# Selecting one of the crystals of space group P6_3/mmc that contain phosphorus by its minimum direct gap

Among 8 crystals of space group P6_3/mmc that contain phosphorus, I searched for one whose minimum direct gap equals 2.50 eV to within 0.06 eV, using r2SCAN calculations in VASP, one candidate at a time.

For reference, the candidates and their volume per atom, known from earlier calculations, are:

\begin{tabular}{lr}
\hline
candidate & volume per atom (Å³) \\
\hline
Li3P & 14.509 \\
NaBeP & 16.981 \\
K3P & 35.009 \\
Na3P & 22.944 \\
SrGa2P2 & 22.389 \\
KZnP & 24.172 \\
CaGa2P2 & 20.947 \\
SrAl2P2 & 22.772 \\
\hline
\end{tabular}

Earlier results for crystals of space group P6_3/mmc that contain phosphorus show that those with a larger volume per atom mostly have a smaller minimum direct gap. I used this to guide the choice of the next candidate.

Starting with KZnP, I obtain 1.35 eV.

Since the result falls short of the target, the next candidate has a smaller volume per atom. I took Li3P (14.509 Å³) and obtained 2.52 eV.

This crystal is therefore the one I was looking for.